# Screening films that contain oxygen by ionisation energy

Which of the 11 films that contain oxygen has an ionisation energy of 2.08 eV, within 0.10 eV, is found by calculating candidates in turn with PBEsol in SIESTA 5.4.2.

The following table lists the mean nearest-neighbour distance of each candidate, known from earlier calculations.

```
candidate        crystal structure                    film  mean nearest-neighbour distance (Å)
ZrHfO4(010)                   Cmmm                  10.4 Å                                2.022
SiO2(110)                        –  12 Å, O at the surface                                1.616
CaSO4(110)                   F-43m                   6.0 Å                                1.619
Al2O3(11-20)                   R-3                   7.2 Å                                1.814
CsCuO(100)                    Cmcm                  11.8 Å                                2.179
CaHfO2F2(11-20)                R3m                   7.4 Å                                2.073
MgZnO2(110)                 P4/mmm                  12.6 Å                                2.116
LiGaO2(001)               I4_1/amd                   6.4 Å                                1.991
Ga2O3(100)                    C2/m                   6.0 Å                                1.878
SnO2(100)                     Pbcn                   7.2 Å                                2.036
ZnCdO2(11-20)                  R3m                   6.9 Å                                1.971
```

Earlier results for films that contain oxygen show that those with a larger mean nearest-neighbour distance mostly have a lower ionisation energy. This guides the choice of the next candidate.

First candidate: Ga2O3(100), with 7.08 eV. Since the value exceeds the target, we move to a larger mean nearest-neighbour distance and take CsCuO(100), whose mean nearest-neighbour distance is 2.179 Å. The result is 2.05 eV. This crystal meets the target 2.08 eV within the tolerance, so it is the one sought. The search ends after two runs.